Among 12 crystals that contain bismuth, we look for one with a formation energy of −1.43 eV/atom within 0.10 eV/atom. r2SCAN calculations in the unnamed code handle one candidate after the other. Earlier calculations supply these values of the volume per atom for the candidates:

```
candidate	structure	volume per atom (Å³)
BiVO4	I4_1/amd	14.315
AlGaBi2	P3m1	32.171
Na3BiO4	I-42m	16.837
Ga6BiSb5	P-4m2	29.344
Ga3BiAs2	I-4m2	25.609
Cd2BiCl	R-3m	28.109
Sr2Ca2BiSbO	I4mm	28.250
AuBi4	Ccce	30.143
Ca2TaBiO6	P4/mmm	14.858
Ba2SrCaAg4Bi4	C2/m	30.912
Sr2TaBiO6	Pmm2	16.786
Cd2Bi	P6/mmm	26.375
```

The search draws on a trend from earlier results: crystals that contain bismuth with a larger volume per atom mostly have a higher formation energy. First, we calculate Cd2Bi and obtain 0.16 eV/atom. Too high, so we choose Sr2TaBiO6, whose volume per atom is smaller at 16.786 Å³. Its result is −2.62 eV/atom. That is too low, so the next candidate has a larger volume per atom: Ga3BiAs2, at 25.609 Å³. It gives −0.25 eV/atom. That is too high, so the next candidate has a smaller volume per atom: Na3BiO4, at 16.837 Å³. It gives −1.39 eV/atom. This crystal meets the target, and the search ends.